# Solving for biaxial strain in the (100) plane: the in-plane stress of Ca2SiO4 (Pnma)

For Ca2SiO4 (Pnma), we search for the biaxial strain in the (100) plane at which the in-plane stress equals −1.619 GPa within 0.300 GPa. All runs use PBEsol in VASP 6.6.1. Runs are possible at -2, -1, +1 and +2 %, and at no other setting.

The search begins at +1 %, which gives 1.692 GPa. The current result is too high. We use the fact that more stretching needs more tensile stress and choose −1 % as the next setting. This run gives −1.721 GPa. With this run the target −1.619 GPa is met within the tolerance. The search is complete after two runs.